Finding the biaxial strain in the (001) plane that gives LiBr (rock salt) the wanted band gap

I want to know at which biaxial strain in the (001) plane the band gap of LiBr (rock salt) comes to 4.60 eV, within 0.01 eV. To find out, I run WC calculations in FLEUR. The crystal structures used here had already been relaxed with PBE. I can only run the calculation at the following settings: -1, 0, +1 and +2 %.

I begin at 0 %, which gives 4.73 eV. The value is too high. With only one run I cannot tell in which direction to move, so I try +2 % next and obtain 4.60 eV. That meets the tolerance, and the search is complete.